A crystal with a chosen band gap among crystals of space group R-3c that contain oxygen

Aim: find which of 11 crystals of space group R-3c that contain oxygen has a band gap of 0.9 eV, within 0.2 eV. The band gap is calculated with LDA in GPAW 26.7.0, one candidate at a time. These calculations start from structures relaxed with another method, PBE.

Known mean atomic mass of the candidates:

| candidate | mean atomic mass (u) |
|---|---|
| ZnWO3 | 59.44 |
| Ti2O3 | 28.75 |
| YAlO3 | 32.78 |
| AlInO3 | 37.96 |
| GaBO3 | 25.71 |
| MgCO3 | 16.86 |
| Al2O3 | 20.39 |
| YGaO3 | 41.33 |
| Fe2O3 | 31.94 |
| ZnCO3 | 25.08 |
| InBO3 | 34.73 |

The choice uses a trend seen before in crystals of space group R-3c that contain oxygen. Crystals of this kind with a higher mean atomic mass mostly have a smaller band gap.

Run 1 is for YAlO3. It gives 5.0 eV.

This is too high. The next choice is ZnWO3, whose mean atomic mass is higher, at 59.44 u. It gives 0.0 eV.

Below the target. Next candidate: YGaO3, with a lower mean atomic mass of 41.33 u. Result: 3.6 eV.

Status after three runs: no crystal found. The wanted mean atomic mass lies between 41.33 u and 59.44 u, according to the data and the search rule. No candidate left to try has a mean atomic mass in this window. The closest result came from ZnWO3 (0.0 eV).